Choice of share of Si replaced by C for a target lattice parameter b in Si3Ge4Sn3 (Cm)

We look for the share of Si replaced by C at which Si3Ge4Sn3 (Cm) has a lattice parameter b of 3.74 Å, within 0.02 Å. The runs use PBE in GPAW. The set of settings for which results can be obtained is limited to 0, 33.3, 66.7 and 100 %.

At 66.7 %, the first run yields 3.88 Å. The value is too high, and the direction is not yet known. A second run at 0 % gives 4.20 Å. From the last two runs, a straight line puts the target near 96 %. Taking the closest setting, 100 %, gives 3.75 Å. This meets the target 3.74 Å within the tolerance. The search ends, having taken three runs.

All runs are summarised below, in the order of execution.

```
share replaced (%)  b (Å)
66.7                 3.88
0                    4.20
100                  3.75
```